## Crystals of space group R-3m that contain molybdenum with a prescribed formation energy

Search among 12 crystals of space group R-3m that contain molybdenum for a formation energy of 0.586 eV/atom, within 0.040 eV/atom. Each candidate is calculated separately with r2SCAN, using the unnamed plane-wave code. Earlier calculations give the mean nearest-neighbour distance for each candidate, as listed below.

| candidate | mean nearest-neighbour distance (Å) |
|---|---|
| Nb2V3Mo | 2.6810 |
| Ti2Mo3 | 2.6751 |
| NbMoN2 | 2.1834 |
| AgMo | 2.7525 |
| TaW6Mo | 2.7490 |
| V3Mo2 | 2.5953 |
| MoGeO2 | 2.1065 |
| Ta2Mo3 | 2.7379 |
| VMoC2 | 2.1104 |
| W3Mo4 | 2.7046 |
| W3Mo2 | 2.7353 |
| W3Mo | 2.7363 |

Among crystals of space group R-3m that contain molybdenum, a larger mean nearest-neighbour distance has mostly gone with a higher formation energy in earlier results. The search uses this as a guide.

The search begins with W3Mo2, which gives −0.005 eV/atom. To raise the result, AgMo is taken next, with a larger mean nearest-neighbour distance of 2.7525 Å. It gives 0.565 eV/atom. The result is within the tolerance, so this is the crystal that was looked for.